Using Quantum ESPRESSO 7.5 with rSCAN, a series of runs for La2SO2 (P-3m1) was made to locate the biaxial strain in the (0001) plane that gives a minimum direct gap of 3.816 eV to within 0.004 eV. All crystal structures were relaxed beforehand with PBE. Runs are restricted to -0.75, 0, +0.75 and +1.5 %.

A value of 3.788 eV is obtained in the first run, at 0 %. With the result too low and no direction yet known, a second calculation at +0.75 % gives 3.817 eV. Since this is within the tolerance, no further runs are needed, and the search is complete after two runs. To obtain 3.816 eV exactly, interpolation between the runs suggests a setting of about +0.724 %.